The band gap of Sn2SeS3 (single layer) depends on the biaxial strain in its plane. The aim is a value of 1.449 eV, within 0.005 eV. The runs use rSCAN in GPAW 26.7.0. Atomic positions and cells were relaxed beforehand with PBEsol. Calculations are available only at 0, +1, +2 and +3 %.

A first calculation at 0 % yields 1.414 eV.

The first run used an extreme setting. Its value was too low. Only settings on one side remain. The next run uses +2 %. It gives 1.481 eV.

A straight line through the last two runs reaches the target at about +1.0 %. The nearest available setting is +1 %. It gives 1.451 eV.

This value is close enough to the target. The search is complete.

For reference, the following table gives every run in the order in which it was made.

| strain (%) | band gap (eV) |
|---|---|
| 0 | 1.414 |
| 2 | 1.481 |
| 1 | 1.451 |